## Searching films that contain aluminium for a chosen band gap

Which of 13 films that contain aluminium has a band gap of 1.29 eV, within 0.10 eV? We calculated the band gap one candidate at a time with PBE in Quantum ESPRESSO.

Earlier calculations give the mean nearest-neighbour distance of each candidate, listed below.

```
candidate        crystal structure                     film  mean nearest-neighbour distance (Å)
Al2NiPt(100)                Pmn2_1                    4.1 Å                                2.488
Ti5Al3Si2(110)                   –  10 Å, Si at the surface                                2.754
MnAl2Cu(110)                P4/mmm                    8.0 Å                                2.567
Sc2AlN3(001)                I4/mmm                   19.6 Å                                2.084
AlFeF5(100)                   Immm                    7.2 Å                                1.820
AlGa4P5(100)                  Imm2                    3.9 Å                                2.304
Al2O3(0001)                   R-3c                   13.1 Å                                1.830
AlP(110)               zinc blende                   11.7 Å                                2.356
ScAl3Pd2(111)                    –  14 Å, Sc at the surface                                2.581
NbAl(11-20)                WC type                    5.9 Å                                2.750
Al2PN(10-10)                  R-3m                    4.6 Å                                2.006
Y2Al2SO5(11-20)                  –   11 Å, S at the surface                                1.996
AlAs(110)              zinc blende                   16.2 Å                                2.468
```

Among films that contain aluminium, a larger mean nearest-neighbour distance has mostly gone with a smaller band gap in earlier results, and this guides which candidate to try.

The first candidate is ScAl3Pd2(111), whose band gap comes out as 0.00 eV.

The result is under the target, so the next choice was AlGa4P5(100), with its smaller mean nearest-neighbour distance of 2.304 Å. It gives 2.00 eV.

Joining the last two results by a straight line suggests a mean nearest-neighbour distance of roughly 2.402 Å. The closest remaining candidate is AlP(110), at 2.356 Å, which yields 1.29 eV.

That is close enough to the target, 1.29 eV, and the search ends with this crystal after three runs.